# The transverse strain of Ta3NbP4 (Pm) versus the strain along [100] under uniaxial stress, and where it meets the target

Using PBE in VASP, I searched for the strain along [100] under uniaxial stress at which Ta3NbP4 (Pm) has a transverse strain of -0.81 %, within 0.07 %. Settings other than -2.4, -1.2, +1.2 and +2.4 % could not be run, so only those values are covered.

First try: -1.2 %, which gives 0.35 %. Here the physics helps: a crystal that is stretched in one direction usually shrinks across it. With the current value too high, the search moves to +2.4 %, giving -0.80 %. That matches -0.81 % within tolerance, so the search is done.